Sought: a crystal among 13 crystals of three elements with a volume per atom of 13.112 Å³, to within 0.400 Å³. Calculations use CHGNet 0.3.0 in the chgnet package, one candidate after another. The table gives the mean atomic mass, already known, for every candidate.

| candidate | structure | mean atomic mass (u) |
|---|---|---|
| CaSnO3 | R3m | 41 |
| TaV3O10 | P1 | 35 |
| AlGa3P4 | P-43m | 45 |
| La2SO6 | C2/c | 45 |
| TiGe3O8 | C2/m | 33 |
| ZrHf3O8 | Cmmm | 63 |
| Y3AlO6 | R3 | 39 |
| SrTiO3 | cubic perovskite | 37 |
| LaFe2Si2 | I4/mmm | 61 |
| Sn3Se2S | P-3m1 | 91 |
| Ta3SiC4 | P-43m | 77 |
| HfFeGe | P-62m | 102 |
| CoNiRu | P2_1/m | 73 |

Among crystals of three elements, a higher mean atomic mass mostly goes with a larger volume per atom, according to earlier results. The choice of candidate follows this.

The first calculation, for TaV3O10, gives 11.410 Å³.

Too low, so the search moves to a higher mean atomic mass. AlGa3P4, at 45 u, gives 20.779 Å³.

By a straight line through the last two results, the target lies at a mean atomic mass of roughly 37 u. Next is SrTiO3 (37 u), with a result of 12.269 Å³.

A straight line through the last two results puts the target at a mean atomic mass of about 38 u. Of those left, Y3AlO6 comes nearest (39 u), and it gives 12.905 Å³.

Its result matches the target of 13.112 Å³ within the tolerance, and the search stops after four runs.